Finding the pressure that gives Si3Ge (P2_1/m) a chosen mean nearest-neighbour distance

This search looks for the pressure that gives Si3Ge (P2_1/m) a mean nearest-neighbour distance of 2.342 Å. The tolerance is 0.002 Å. Each run uses PET-OMat-S in UPET 0.3.1. The search is limited to 0, 1.5, 3 and 4.5 GPa. Runs cannot be made at any other setting.

The opening run uses 0 GPa. It yields 2.381 Å. So far the result is too high. Since pressure usually brings the atoms closer together, the search moves to 1.5 GPa. That run gives 2.367 Å.

A straight line through the last two runs reaches the target at about 4.2 GPa. The nearest available setting is 4.5 GPa. It gives 2.342 Å. This lies within the tolerance. The search took three runs.